**Selection of films with (11-20) faces with a given surface energy**

This section looks for a surface energy of 1.928 J/m², to within 0.070 J/m², among 13 films with (11-20) faces. The surface energy of each candidate is computed separately with PET-OMAD-S in UPET. The following table gives each candidate with its mean nearest-neighbour distance, taken from earlier calculations.

| candidate | crystal structure | film | mean nearest-neighbour distance (Å) |
|---|---|---|---|
| Ge4SnTe2S3(11-20) | R3m | 8.1 Å | 2.54 |
| Nb2SbC(11-20) | P6_3/mmc | 6.6 Å | 2.31 |
| ScNbC2(11-20) | R-3m | 7.9 Å | 2.15 |
| GaIn2Te2Se(11-20) | P3m1 | 4.2 Å | 2.73 |
| GaInAs2(11-20) | R3m | 6.2 Å | 2.49 |
| MoSiC2(11-20) | P6_3mc | 4.7 Å | 1.86 |
| GaAs(11-20) | wurtzite | 10.0 Å | 2.43 |
| LiCuPb(11-20) | P6_3/mmc | 7.0 Å | 2.71 |
| BaAgBi(11-20) | P6_3/mmc | 7.4 Å | 3.01 |
| Al3Ir(11-20) | P6_3/mmc | 10.7 Å | 2.49 |
| In3Sb2P(11-20) | P3m1 | 8.9 Å | 2.68 |
| Zr2SN2(11-20) | P6_3/mmc | 3.6 Å | 2.12 |
| Cd2Hg2Te3Se(11-20) | R3m | 4.6 Å | 2.68 |

Since earlier results for films with (11-20) faces mostly pair a larger mean nearest-neighbour distance with a lower surface energy, the candidates are chosen accordingly. Starting with BaAgBi(11-20), the result is 0.646 J/m². Below the target, the search moves to a smaller mean nearest-neighbour distance and takes GaInAs2(11-20) (2.49 Å). This gives 0.564 J/m². Against the rule of thumb, the value for GaInAs2(11-20) departs from the target. The mean nearest-neighbour distance is therefore only a partial guide, and the search continues. Being below the target, this calls for a smaller mean nearest-neighbour distance. Zr2SN2(11-20), at 2.12 Å, gives 1.465 J/m². Joining the last two results by a straight line gives about 1.93 Å as the mean nearest-neighbour distance for the target. MoSiC2(11-20), with 1.86 Å, is nearest among those left and gives 1.946 J/m². This crystal satisfies the tolerance and is the one looked for, and the search concludes after four runs.